### Which share of Si replaced by Ge gives Si5SnN8 (Pm) the wanted mean nearest-neighbour distance

Search log for Si5SnN8 (Pm): which share of Si replaced by Ge gives a mean nearest-neighbour distance of 1.7498 Å, with a tolerance of 0.0050 Å? Each point is an r2SCAN calculation in the unnamed plane-wave code. Available settings for the runs: 0, 40, 60, 80 and 100 %, and no others.

A first run is made at 80 % and gives 1.8191 Å. Above target so far. To find out which way to go, the next run is at 40 % and gives 1.7715 Å. That step went the right way but not far enough, so the next run goes further, to 0 %. It gives 1.7477 Å. Close enough to 1.7498 Å. Done after three runs. By interpolation, the setting for exactly 1.7498 Å is about 3.5 %.